Target: a change in volume per atom of -3.283 % within 0.100 %. Candidates: 13 indium-doped crystals. Calculations: GFN1-xTB, tblite, one at a time. Values of distance to the site's neighbours from earlier calculations are as follows.

| candidate | crystal structure | defect | mean distance to neighbours (Å) |
|---|---|---|---|
| Si | I4_1/amd | In-doped, +1% biaxial strain in the (001) plane, cell of 54 atoms | 2.660 |
| SiGe5Sn2 | P3m1 | In-doped, cell of 32 atoms | 2.649 |
| Al3Ga2As5 | R3m | In-doped, cell of 30 atoms | 2.651 |
| Al4GaP5 | R3m | In-doped, cell of 30 atoms | 2.630 |
| Al3GaAs3P | R3m | In-doped, cell of 32 atoms | 2.607 |
| LiCdC12 | P6/mmm | In-doped, cell of 56 atoms | 3.444 |
| Si3Sn | P-4m2 | In-doped, cell of 32 atoms | 2.670 |
| Si3Ge | Pmm2 | In-doped, +1% biaxial strain in the (100) plane, cell of 32 atoms | 2.647 |
| Al3Ga3As4P2 | P3m1 | In-doped, cell of 36 atoms | 2.633 |
| Al5B2P7 | Imm2 | In-doped, cell of 28 atoms | 2.573 |
| SiGe4Sn | P3m1 | In-doped, cell of 36 atoms | 2.699 |
| GeSiC2 | R3m | In-doped, cell of 28 atoms | 2.246 |
| SiGe2C3 | Cm | In-doped, cell of 36 atoms | 2.302 |

The choice is guided by earlier results for indium-doped crystals, in which those with a larger distance to the site's neighbours mostly have a smaller change in volume per atom. Starting with In-doped Al3GaAs3P, the change in volume per atom comes out as 0.563 %. Since the last result is too high, the next candidate has a larger distance to the site's neighbours: In-doped LiCdC12, at 3.444 Å, giving -3.292 %. The result matches the target -3.283 %, so this is the crystal looked for. The search stops after two runs.